**Search over strain along [001] under uniaxial stress for a target mean nearest-neighbour distance of LaAlO3 (Imma)**

For LaAlO3 (Imma), the strain along [001] under uniaxial stress is varied until the mean nearest-neighbour distance comes to 2.0037 Å, within 0.0006 Å. The calculations use PBEsol in VASP 6.6.1. Only the settings -1, 0, +1 and +2 % are available for runs.

The first run, at 0 %, gives 2.0099 Å.

The current value is too high. Since stretching a crystal usually moves its atoms apart, the next run uses -1 %, which gives 2.0040 Å.

This is within the tolerance, and the search ends after two runs.